# Effective hole mass of HfO2 (Pca2_1) as a function of pressure

The aim is to find the pressure for which HfO2 (Pca2_1) has an effective hole mass of 1.835 mₑ, to within 0.005 mₑ. Calculations with PBEsol, carried out in SIESTA 5.4.2, serve this purpose. Structural relaxation preceded these calculations and was performed with r2SCAN. Only the settings 0, 2.5, 5, 7.5 and 10 GPa are accessible to calculation.

A first calculation is carried out at 0 GPa and returns 1.820 mₑ. A result below the target at the outermost setting leaves only one direction open for the search. The calculation proceeds to 2.5 GPa, which gives 1.832 mₑ. With this result the target of 1.835 mₑ is met within the tolerance, and the search is complete.